### Tuning the mean nearest-neighbour distance of HfVO4 (P4/mmm) by pressure

The question is at which pressure the mean nearest-neighbour distance of HfVO4 (P4/mmm) reaches 2.060 Å, within 0.001 Å. We answer it with PBEsol calculations in VASP 6.6.1. In this protocol, the allowed settings are fixed to 0, 3, 6, 9 and 12 GPa. Intermediate settings cannot be run.

We begin with 0 GPa, which yields 2.090 Å.

Known from physics: pressure usually brings the atoms closer together. With the current value too high, the search moves to 3 GPa and obtains 2.082 Å.

A straight line through the two latest points gives about 11.2 GPa. We run the nearest available setting, 12 GPa, and get 2.060 Å.

Since this value is within the tolerance, we stop here, after three runs.